At what biaxial strain in the (100) plane does ZrNiSi2 (Pmn2_1) reach a density of 6.198 g/cm³, to within 0.010 g/cm³? Calculations with PBEsol in VASP answer this. Any answer must be taken from the settings that can actually be run, which are -1.5, -0.75, 0, +0.75 and +1.5 %.

Starting at 0 %, the result is 6.086 g/cm³. The current value is too low. It is known that stretching a crystal usually lowers its density, so −0.75 % is the sensible next step. The run at −0.75 % gives 6.138 g/cm³. The linear estimate based on the last two results is about −1.62 %, so the next run is at −1.5 %, the nearest available setting. It gives 6.193 g/cm³. That is close enough to the target of 6.198 g/cm³, and the search stops after three runs.